## Search for the biaxial strain in the (0001) plane that gives Hf5CN4 (R-3m) a target density

The biaxial strain in the (0001) plane is to be found at which Hf5CN4 (R-3m) has a density of 13.49 g/cm³, within 0.02 g/cm³. Calculations are done with PET-MAD-S 1.6 in UPET. The available settings are limited to -2.4, -1.6, -0.8 and 0 %.

A first run at -1.6 % gives 13.75 g/cm³. So far the result is too high. It is known that stretching a crystal usually lowers its density. The next setting was therefore 0 %, which gave 13.50 g/cm³. The target of 13.49 g/cm³ is met within the tolerance. The search is complete after two runs.